We seek the biaxial strain in the (0001) plane at which the mean nearest-neighbour distance of Sb2Te3 (R-3m) comes to 3.0171 Å, within 0.0020 Å. Each run is a calculation with PBE+D3(BJ) in VASP. The settings open to calculation are -2, -1, 0, +1 and +2 %.

At 0 %, the calculation yields 3.0352 Å.

The value so far is too high. It is known that stretching a crystal usually moves its atoms apart. The next setting is therefore −2 %, on the side this points to. It gives 3.0172 Å. With this result the target is met within the tolerance. In total the search took two runs.